# Searching among crystals of space group Cm for a crystal with a chosen band gap

Calculations at the HSE06@PBE level in GPAW 26.7.0 are used here to find, one by one, which of 11 crystals of space group Cm has a band gap of 5.404 eV, within 0.070 eV. Before these calculations, all structures were relaxed with PBE.

Each candidate comes with a known mean atomic mass, listed here.

\begin{tabular}{lr}
\hline
candidate & mean atomic mass (u) \\
\hline
YGa2InN4 & 50 \\
Al4GaSbP4 & 42 \\
Al2GaB3As6 & 50 \\
GeSnS2 & 64 \\
SiGe2SnS5 & 50 \\
ZnSn2O3 & 58 \\
MgCdSn2O6 & 47 \\
CdSn3O4 & 67 \\
Mg3BeO4 & 18 \\
Al5GaAs6 & 55 \\
Tl6SbPO6 & 105 \\
\hline
\end{tabular}

For crystals of space group Cm, earlier results indicate that band gap mostly falls where mean atomic mass is higher. The search uses this to pick candidates. A first calculation on YGa2InN4 yields 1.511 eV. The value lies below the target. A candidate with a lower mean atomic mass is needed. Mg3BeO4, at 18 u, gives 5.377 eV. The search is complete after two runs, since this crystal meets the target.